### Searching among crystals of space group P2/m for a crystal with a chosen Young's modulus

Among 12 crystals of space group P2/m, one with a Young's modulus of 211.34 GPa within 10.00 GPa is sought. The calculations use PET-OMat-S in UPET 0.3.1, one candidate at a time. From earlier calculations, volume per atom is already known for each candidate:

```
candidate,volume per atom (Å³)
AlCo2Ag3,14.86
LiNiSe2S2,18.22
HfNb2MoN4,11.09
Cu2AgRh,14.01
FeCo2Ni,11.02
TiPdTe2S2,23.12
Zr5HfN6,12.06
TiNb2MoN4,10.57
Al3CoNi2,11.91
CoNiAu2Sn4,19.99
Al2NiCu,12.98
Ta3IrO8,11.86
```

For crystals of space group P2/m, earlier results indicate that Young's modulus mostly falls where volume per atom is larger. The search uses this to pick candidates. The search begins with Al3CoNi2, which gives 182.25 GPa. The value lies below the target. A candidate with a smaller volume per atom is needed. FeCo2Ni, at 11.02 Å³, gives 215.29 GPa. This crystal is the one that was looked for, and the search ends here.